Search over biaxial strain in the (0001) plane for a target density in AlGa2InO6 (P-3m1)

Calculations with PBEsol in VASP serve to locate the biaxial strain in the (0001) plane at which AlGa2InO6 (P-3m1) reaches a density of 5.829 g/cm³, within 0.007 g/cm³. The available settings were limited to -1, -0.5, 0, +0.5 and +1 %.

Starting at 0 %, the calculation gives 5.858 g/cm³. With the value too high, the choice of the next setting follows from the fact that stretching a crystal usually lowers its density. It is +1 %, with a result of 5.790 g/cm³. The last two runs, joined by a straight line, point to about +0.43 %. The run is made at +0.5 %, the nearest available setting, with a result of 5.824 g/cm³. This is within the tolerance, and the search ends after three runs.